The target is a mean nearest-neighbour distance of 1.914 Å for ZnAl2O4 (spinel), with a tolerance of 0.001 Å. We vary the biaxial strain in the (001) plane and compute each setting with PBE in VASP. Runs are possible only at -2.4, -1.6, -0.8 and 0 %, and the search therefore stays within this set.

The first run, at 0 %, gives 1.939 Å. So far the value is too high. We know that stretching a crystal usually moves its atoms apart. The next run therefore uses -1.6 % and returns 1.922 Å. From a linear estimate through the last two points, the target lies at about -2.35 %. At the nearest setting, -2.4 %, we find 1.913 Å. That meets the tolerance, so no further run is needed.